The target is a band gap of 0.58 eV for Mg3Sb2 (C2/m). A deviation of up to 0.03 eV is acceptable. We change the share of Sb replaced by As and calculate with LDA in GPAW 26.7.0. Only the following settings can be chosen for a run: 25, 50, 75 and 100 %.

First we try 100 %. We obtain 0.83 eV. The first run sat at one end of the range of settings, and its result came out too high. That leaves settings on one side only. The next run, at 75 %, gives 0.59 eV. The result is close enough to the target of 0.58 eV. We can stop the search now.